## Candidate selection for a required effective electron mass among crystals of space group R3

We require a crystal, from 9 crystals of space group R3, whose effective electron mass is 1.440 mₑ (tolerance 0.030 mₑ). Each candidate is calculated in turn with Quantum ESPRESSO at the PBE+D3(BJ) level. For each candidate, the band gap from previous calculations is tabulated below.

```
candidate  band gap (eV)
BiSbI6              2.13
ZnSnBr6             1.80
BiSbBr6             2.38
CdGeBr6             1.27
Sn3Se4S2            0.54
Sn3Se5S             0.46
CdSnBr6             1.75
SnPbCl6             2.51
CdGeCl6             2.43
```

Among crystals of space group R3, a larger band gap has generally gone with a larger effective electron mass in earlier results, and the search is steered accordingly.

The first calculation, for ZnSnBr6, yields 0.582 mₑ. This is below the target, so a crystal with a larger band gap was chosen next: SnPbCl6, whose band gap is 2.51 eV. It gives 1.426 mₑ. This crystal meets the requirement, and no further candidates need checking.